The question addressed here is at which pressure the mean nearest-neighbour distance of MoSi2 (I4/mmm) equals 2.5704 Å to within 0.0009 Å. Calculations with r2SCAN in GPAW 26.7.0 are used to answer it. The available runs are restricted to the settings 0, 2.5, 5 and 7.5 GPa.

At 0 GPa, the first run yields 2.5897 Å. It is known that pressure usually brings the atoms closer together. With the present value too high, the appropriate next setting is 2.5 GPa, and it gives 2.5831 Å.

From the last two runs, a linear estimate puts the target at approximately 7.3 GPa. The next run is therefore at 7.5 GPa, the nearest setting available, and gives 2.5708 Å. The result agrees with the target of 2.5704 Å within the tolerance, so no further run is needed.